Crystals that contain gallium selected by their band gap

One by one, 12 crystals that contain gallium are calculated with PBEsol+D3(BJ) in GPAW, with the goal of finding a band gap of 2.14 eV within 0.10 eV. The crystal structures entering these calculations had been relaxed with PBEsol in a prior step.

We start from the mean atomic mass of the candidates, which is known and listed here.

```
candidate	structure	mean atomic mass (u)
Al2Ga2SbP3	Pm	51.0
Al2GaAsP2	I-4m2	43.4
Al2GaAs2P	P3m1	50.8
AlGaCdS4	I-4	48.2
AlGaO3	R32	28.9
AlGaIn2O6	R3	42.2
GaInN2	R3m	53.1
GaInSbN	R3m	80.1
GaCuHg2Te4	I-4	130.6
Ga2AsN	P3m1	57.1
Ga4SeS3	Pm	56.8
GaAuHg2Te4	I-4	147.3
```

For crystals that contain gallium, earlier results indicate that the band gap is mostly smaller where the mean atomic mass is higher. This relation helps in choosing which candidate to try. For Al2Ga2SbP3, the first candidate, the calculated band gap is 0.54 eV. As the value is too low, the next candidate should have a lower mean atomic mass. For AlGaO3, with 28.9 u, the calculation gives 4.02 eV. Fitting a straight line to the last two results places the target at a mean atomic mass of about 40.8 u. Among those left, AlGaIn2O6 with 42.2 u comes closest, and the calculation returns 2.13 eV. That crystal meets the target within the tolerance, so the search concludes here, having taken three runs.